Screening bismuth-doped crystals by change in volume per atom

Among 15 bismuth-doped crystals, we look for one with a change in volume per atom of 3.5 % within 0.2 %, calculating the change in volume per atom with MACE-MPA-0 in MACE 0.3.16 for one candidate at a time. For each candidate, the distance to the site's neighbours is already known from earlier calculations:

| candidate | crystal structure | defect | mean distance to neighbours (Å) |
|---|---|---|---|
| TiWN2 | P-6m2 | Bi-doped, cell of 36 atoms | 2.36 |
| GeO2 | Pbcn | Bi-doped, cell of 24 atoms | 2.14 |
| Nb4Co4Sn3Pb | P-43m | Bi-doped, cell of 24 atoms | 2.59 |
| Cu2HgSnTe4 | I-42m | Bi-doped, cell of 32 atoms | 3.02 |
| MgTe | Imm2 | Bi-doped, +0.5% biaxial strain in the (110) plane, cell of 32 atoms | 2.80 |
| Sc2S3 | Fddd | Bi-doped, cell of 40 atoms | 2.95 |
| HfTi2WO8 | Cmm2 | Bi-doped, cell of 24 atoms | 2.31 |
| MgSe | wurtzite | Bi-doped, cell of 72 atoms | 2.77 |
| NiO | R-3m | Bi-doped, −3% biaxial strain in the (0001) plane, cell of 28 atoms | 2.28 |
| InCdSbTe | R3m | Bi-doped, cell of 28 atoms | 2.92 |
| Ru4SiGe3 | R3 | Bi-doped, cell of 32 atoms | 2.64 |
| PbTe | rock salt | Bi-doped, cell of 32 atoms | 3.26 |
| SiGe5N8 | R-3m | Bi-doped, cell of 28 atoms | 2.14 |
| VSi2 | P6_422 | Bi-doped, cell of 27 atoms | 2.71 |
| Si5Ge6Sn | P3m1 | Bi-doped, cell of 48 atoms | 2.67 |

The choice follows a trend from earlier results for bismuth-doped crystals: where the distance to the site's neighbours is larger, the change in volume per atom is mostly smaller.

1. We calculate Bi-doped MgSe first and obtain 1.3 %.
2. To bring the result up, we take a crystal with a smaller distance to the site's neighbours, namely Bi-doped TiWN2 at 2.36 Å. Its result is 3.1 %.
3. The last two results, joined by a straight line, point to a distance to the site's neighbours of about 2.27 Å. Among the candidates left, Bi-doped NiO with 2.28 Å is nearest, and its result is 3.5 %.

The result matches the target within the tolerance, which identifies this crystal as the one sought.